For W3MoTeSe7 (Pm) we are looking for the biaxial strain in the (001) plane that gives a mean nearest-neighbour distance of 2.5681 Å, with a tolerance of 0.0008 Å. The calculations use PBE+D3(BJ) in the unnamed code. Keep in mind that runs are possible only at -3, -1.5, 0, +1.5 and +3 %, and at no other setting.

A first run at 0 % gives 2.5579 Å. Here the physics tells us where to go: stretching a crystal usually moves its atoms apart. Our value is too low, so we step to +1.5 % and get 2.5661 Å.

The last step helped but didn't go far enough. At +3 %, further along, we get 2.5699 Å. So the search ends without a setting that works. The results for +1.5 % and +3 % sit on either side of 2.5681 Å, and each is outside the tolerance. Of the two, +3 % comes closest, with 2.5699 Å. Drawing a straight line between them, we would reach the target at roughly +2.3 %.